How to set the share of I replaced by Br so that Mg2PbI6 (R3m) reaches a chosen lattice parameter b

The question is at which share of I replaced by Br the lattice parameter b of Mg2PbI6 (R3m) reaches 3.96 Å, within 0.01 Å. I answered it with PBE+D3(BJ) calculations in VASP 6.6.1. The settings available are 0, 8.3, 50, 83.3 and 100 %. No other values can be run.

Starting at 83.3 %, the run gives 4.03 Å. Too high, but a single run doesn't show the trend. A second run at 50 % gives 4.12 Å. Wrong direction. Trying the other side, at 100 %, gives 3.96 Å. The result is within the tolerance around the target, which ends the search after three runs.

All of the runs discussed so far, in the sequence they were performed:

```
share replaced (%),b (Å)
83.3,4.03
50,4.12
100,3.96
```